**In search of the right biaxial strain in the (111) plane: the mean nearest-neighbour distance of BaSnO3 (cubic perovskite)**

At which biaxial strain in the (111) plane does the mean nearest-neighbour distance of BaSnO3 (cubic perovskite) come to 2.200 Å, within 0.002 Å? I tried to answer this with N12-SX calculations in VASP. The settings available to me were limited to -3, -2, -1 and 0 %.

My first run, at -1 %, gives 2.226 Å.

So far the value was too high. It is well established that stretching a crystal usually moves its atoms apart, so the next setting to try was -3 %, and it gave 2.200 Å.

That is close enough to the target of 2.200 Å, so the search ends after two runs.